Which of 12 crystals of space group R-3 has an elastic constant C44 of 47.78 GPa, within 3.00 GPa? Each candidate is calculated in turn. The calculations use PBE in VASP.

The formation energy of every candidate is known from earlier calculations. It is listed below.

| candidate | formation energy (eV/atom) |
|---|---|
| ZnGeCl6 | −0.77 |
| ZnSnCl6 | −0.91 |
| MgTiB2O6 | −2.69 |
| GaIn3O6 | −1.60 |
| TlSbO3 | −1.30 |
| Sc2AlBiO6 | −2.68 |
| ZnPbCl6 | −0.75 |
| Cs2SnH6O6 | −1.32 |
| HfNiO3 | −2.29 |
| Li2NbBiO6 | −1.89 |
| ZnSiCl6 | −0.91 |
| Li6MoO6 | −2.04 |

Earlier results cover crystals of space group R-3. In them, a lower elastic constant C44 usually accompanies a higher formation energy. That trend guides which candidate comes next.

A first calculation for Li2NbBiO6 gives 86.12 GPa.

This lies above the target. The search moves to a higher formation energy. The candidate is ZnSnCl6 (−0.91 eV/atom), and it gives 15.96 GPa.

Drawn straight through the last two results, the line meets the target near −1.35 eV/atom in formation energy. Cs2SnH6O6 comes nearest of the rest, at −1.32 eV/atom. The value is 6.30 GPa.

The value for Cs2SnH6O6 lies further off than before. Other things besides the formation energy matter. The search proceeds. As the last result is too low, we pick GaIn3O6, whose formation energy of −1.60 eV/atom is lower, and find 48.28 GPa.

That is the crystal looked for. No further candidates are needed.